**The mean nearest-neighbour distance of Ge3TeSeS (Cm) and the shear strain between [010] and [001] that delivers it**

The aim here is to find the shear strain between [010] and [001] at which Ge3TeSeS (Cm) has a mean nearest-neighbour distance of 2.606 Å, give or take 0.001 Å, using calculations with PBE in VASP. Only certain settings are open to the calculations here, namely 0, +2.25, +4.5 and +6.75 %.

The opening run is made at 0 % and returns 2.623 Å. The search began at an extreme setting, and the result came out too high. That leaves settings on one side only. Trying +4.5 % next gives 2.606 Å. This falls within the tolerance of the target, and the search ends after two runs.